## Searching crystals that contain ruthenium for a target density of states near the Fermi level

We want to find, among 15 crystals that contain ruthenium, one with a density of states near the Fermi level of 1.174 states/eV per atom, give or take 0.040 states/eV per atom. Candidates are calculated one after another with r2SCAN in VASP. Earlier calculations provide the mean nearest-neighbour distance for every candidate, shown here.

\begin{tabular}{lr}
\hline
candidate & mean nearest-neighbour distance (Å) \\
\hline
TaVRu2 (P4/mmm) & 2.62 \\
RuW3 (P2/m) & 2.69 \\
MnRu (CsCl type) & 2.60 \\
Cu3Ru (Fm-3m) & 2.52 \\
RuWGe2 (Heusler) & 2.66 \\
CaRu2P2 (I4/mmm) & 2.49 \\
Al4Ni2Ru2Mo (P3m1) & 2.41 \\
NiPd2RuSi4 (Pm) & 2.37 \\
NbAlCuRu (Pmmm) & 2.63 \\
TaRu2Sn (Heusler) & 2.75 \\
GaRu2Bi (P2\_1) & 2.58 \\
RuMo (CsCl type) & 2.69 \\
PtRu2 (C2/m) & 2.63 \\
GaRu3 (I4/mmm) & 2.63 \\
TiAlNiRu (P4mm) & 2.57 \\
\hline
\end{tabular}

Among crystals that contain ruthenium, a larger mean nearest-neighbour distance has mostly gone with a higher density of states near the Fermi level in earlier results. We use this to choose the next candidate.

Starting with RuWGe2, the result is 1.092 states/eV per atom. Too low, then, so we look for a larger mean nearest-neighbour distance and pick RuW3 (2.69 Å). The result is 0.806 states/eV per atom. Against the rule of thumb, RuW3 ends up further from the target. The mean nearest-neighbour distance is therefore only part of the picture, and the search continues. Since the value is too low, a crystal with a larger mean nearest-neighbour distance comes next. That is TaRu2Sn, at 2.75 Å, and it yields 1.159 states/eV per atom. That matches the target of 1.174 states/eV per atom, and the search stops after three runs.